Sought: the biaxial strain in the (001) plane at which the mean nearest-neighbour distance of ThLaW2B8 (Amm2) reaches 2.0566 Å, within 0.0010 Å. This is answered by calculations with PBEsol in the unnamed code. The available settings are limited to -1.5, -0.75, 0, +0.75 and +1.5 %.

First, -0.75 % is tried, giving 2.0457 Å.

The value so far is too low. Since stretching a crystal usually moves its atoms apart, +0.75 % was run next. It gave 2.0565 Å. With this, the target of 2.0566 Å is matched within the tolerance. The search ends here.